Which of 13 crystals of the CsCl type has a density of 7.776 g/cm³, within 0.400 g/cm³? We calculate the density for one candidate at a time with SCAN in VASP. The table below lists the known mean atomic mass of each candidate.

| candidate | mean atomic mass (u) |
|---|---|
| ScAg | 76.41 |
| LiNb | 49.92 |
| CoW | 121.39 |
| YAg | 98.39 |
| CoGe | 65.78 |
| CsI | 129.91 |
| TaNb | 136.93 |
| HfOs | 184.36 |
| CdAg | 110.14 |
| LiI | 66.92 |
| MnPd | 80.68 |
| InSn | 116.76 |
| MnNi | 56.82 |

For crystals of the CsCl type, earlier results suggest that the density is mostly higher where the mean atomic mass is higher. We let this guide the search.

1. CoGe goes first, with a density of 9.043 g/cm³.
2. The value is too high. MnNi has a lower mean atomic mass, namely 56.82 u, so it comes next, giving 7.680 g/cm³.

Its value matches the target of 7.776 g/cm³ within the tolerance, so this is the crystal the search was meant to find.